Calculations with MACE-MPA-0 in MACE 0.3.16 are used to determine the biaxial strain in the (100) plane at which InCu7O4 (P2/m) reaches a density of 6.10 g/cm³, allowing a deviation of 0.01 g/cm³. Calculations are available only at -1.5, 0, +1.5 and +3 %, so the answer can be given only in terms of these settings.

The first setting tried is 0 %, which gives 6.06 g/cm³. The value obtained so far is too low, and since stretching a crystal usually lowers its density, the next run was placed at -1.5 %, which gave 6.10 g/cm³. Since this agrees with the target of 6.10 g/cm³ within the tolerance, no further runs are needed.